Goal: find which of 9 films with (11-20) faces that contain chlorine has a minimum direct gap of 1.373 eV, within 0.100 eV. Candidates are calculated one at a time with PBE in VASP.

Earlier calculations have already provided the mean nearest-neighbour distance of every candidate:

```
candidate           crystal structure   film  mean nearest-neighbour distance (Å)
K5BrCl4(11-20)                   R-3m  4.6 Å                                3.017
Cu3Ag2BrCl4(11-20)                R3m  3.9 Å                                2.336
Sn2SbCl(11-20)                   R-3m  4.5 Å                                2.828
Ca2NCl(11-20)                   P-3m1  3.6 Å                                2.328
K4NaCl5(11-20)                   R-3m  8.8 Å                                2.976
RbLaCl4(11-20)                   R-3m  5.1 Å                                2.847
LiCuCl2(11-20)                   P3m1  7.8 Å                                2.283
CuCl(11-20)                  wurtzite  7.7 Å                                2.268
CsRbICl(11-20)                    R3m  7.7 Å                                3.422
```

The choice is guided by earlier results for films with (11-20) faces that contain chlorine: there, a larger mean nearest-neighbour distance mostly means a larger minimum direct gap.

1. Run 1, RbLaCl4(11-20): 4.403 eV.
2. The result is above the target, so the next candidate has a smaller mean nearest-neighbour distance. CuCl(11-20), at 2.268 Å, gives 1.442 eV.

This is the crystal that was looked for, and the search ends.